The hunt for a set Debye temperature among crystals of 5 elements

Which of 13 crystals of 5 elements has a Debye temperature of 621.8 K, within 20.0 K? Calculations with PET-OMAD-S in UPET, one candidate at a time, can find out. Already on hand for all candidates is the mean atomic mass, given below.

```
candidate      structure  mean atomic mass (u)
Zn2Cd3TeSeS3          P1                  77.1
LiLaCdSbAs          Pmmm                  91.0
Mg2ZnCdHg2Te6     Pmn2_1                 116.1
TiRuMo2CN           Pmm2                  61.1
Zr2WMoSi4Ge4      Pmc2_1                  72.1
AlIn6BP6N2          Imm2                  58.8
YSc3Al3In2N9        P31m                  36.7
Na2HgSnSe3S           Cm                  79.3
B12BiSb2As3P6         Pm                  41.4
Ga3In3Sb2AsP3         Cm                  80.4
Al2In3AsPN3           Pm                  54.6
ZrHfSi2SeS          Imm2                  72.8
ZnCd2HgSe2S2        P3m1                  89.1
```

For crystals of 5 elements, earlier calculations suggest that the Debye temperature is mostly lower when the mean atomic mass is higher. The choice of candidates follows that trend.

The search starts with ZnCd2HgSe2S2, which gives 196.5 K. Since the value is below the target, YSc3Al3In2N9 follows, its mean atomic mass of 36.7 u being lower. It returns 703.4 K. The last two points suggest, along a straight line, a mean atomic mass near 45.1 u. Among those left, B12BiSb2As3P6 is closest at 41.4 u, and its result is 610.0 K. This is the crystal the search was looking for, found after three runs.